The aim is to identify which of 14 sheets that contain selenium has an ionisation energy of 6.3 eV, within 0.1 eV. The ionisation energy is calculated for one candidate at a time, using HSE06@PBE in GPAW. All calculations were performed on structures that had been relaxed beforehand with LDA. For all candidates, the band gap has already been calculated. The values are collected below.

\begin{tabular}{lr}
\hline
candidate & band gap (eV) \\
\hline
MoSe2 & 2.1 \\
GaInSeS & 2.4 \\
Sn8TeSe4S3 & 1.1 \\
ZrSeS & 1.4 \\
PtSnSe4 & 1.5 \\
PtSnSeS3 & 1.8 \\
W3MoSe2S6 & 2.4 \\
HfSeS & 1.4 \\
BiSb3Se6 & 1.0 \\
Sn8Te3Se4S & 0.8 \\
BiSbSe3 & 1.0 \\
Sn2TeSe & 0.6 \\
Sb2Se3 & 1.3 \\
WMo3Se2S6 & 2.4 \\
\hline
\end{tabular}

In earlier results for sheets that contain selenium, those with a larger band gap have mostly shown a higher ionisation energy. The search makes use of this relation when selecting candidates. For MoSe2, the first crystal considered, the calculation gives 5.4 eV. Being below the target, this result points to a crystal with a larger band gap. GaInSeS, whose band gap is 2.4 eV, gives 6.3 eV. This crystal is therefore the one sought, and the search ends after two runs.